## HfO2 (P4_2/nmc) and its lattice parameter c: a scan of share of Hf replaced by Zr

At which share of Hf replaced by Zr does the lattice parameter c of HfO2 (P4_2/nmc) come to 5.164 Å, within 0.002 Å? Calculations with PBEsol, run in VASP, are used to find out. The settings open to calculation are limited to 0, 25, 50 and 75 %.

The search begins at 25 %, which gives 5.142 Å. The value is below the target. One run alone does not indicate the direction, so a second is made at 50 %, giving 5.154 Å. A straight line through the last two runs reaches the target at about 71 %. The nearest available setting is 75 %, which gives 5.165 Å. This meets the target within the tolerance, so the search is complete after three runs.